Candidates are taken from 14 gold-doped crystals and calculated one by one with the unnamed plane-wave code at the PBEsol level, until one has a substitution energy within 0.2 eV of 10.0 eV. Values of the distance to the site's neighbours, known from earlier calculations, are:

<table>
<tr><th>candidate</th><th>crystal structure</th><th>defect</th><th>mean distance to neighbours (Å)</th></tr>
<tr><td>ZrAg</td><td>P4/nmm</td><td>Au-doped, cell of 32 atoms</td><td>3.096</td></tr>
<tr><td>ThOs2Si2</td><td>I4/mmm</td><td>Au-doped, cell of 25 atoms</td><td>2.522</td></tr>
<tr><td>CuSn</td><td>NiAs type</td><td>Au-doped, cell of 32 atoms</td><td>2.735</td></tr>
<tr><td>TaAlCoRu</td><td>P4mm</td><td>Au-doped, cell of 32 atoms</td><td>2.866</td></tr>
<tr><td>Ta2Si</td><td>I4/mcm</td><td>Au-doped, cell of 24 atoms</td><td>2.666</td></tr>
<tr><td>Al2NiPt</td><td>I4/mmm</td><td>Au-doped, cell of 32 atoms</td><td>2.800</td></tr>
<tr><td>AlRu</td><td>CsCl type</td><td>Au-doped, cell of 32 atoms</td><td>2.610</td></tr>
<tr><td>LiNbO3</td><td>R3c</td><td>Au-doped, cell of 40 atoms</td><td>2.522</td></tr>
<tr><td>Si2N2O</td><td>Cmc2_1</td><td>Au-doped, cell of 40 atoms</td><td>2.037</td></tr>
<tr><td>ZnCdO2</td><td>R-3m</td><td>Au-doped, cell of 28 atoms</td><td>2.367</td></tr>
<tr><td>CaCuP</td><td>P6_3/mmc</td><td>Au-doped, cell of 24 atoms</td><td>2.425</td></tr>
<tr><td>AlCu3Pt4</td><td>I4/mmm</td><td>Au-doped, cell of 32 atoms</td><td>2.703</td></tr>
<tr><td>InPd3</td><td>I4/mmm</td><td>Au-doped, cell of 32 atoms</td><td>2.834</td></tr>
<tr><td>ZnSnAs2</td><td>I-42d</td><td>Au-doped, cell of 32 atoms</td><td>2.496</td></tr>
</table>

Among gold-doped crystals, a larger distance to the site's neighbours has mostly gone with a lower substitution energy in earlier results, and the search uses this.

1. Au-doped CuSn is calculated first. Result: -0.3 eV.
2. This is too low, so a crystal with a smaller distance to the site's neighbours is next: Au-doped ZnCdO2, with 2.367 Å. It gives 3.3 eV.
3. Below target. A candidate with a smaller distance to the site's neighbours is taken: Au-doped Si2N2O, distance to the site's neighbours = 2.037 Å, giving 10.0 eV.

This is the crystal being searched for, and the search ends.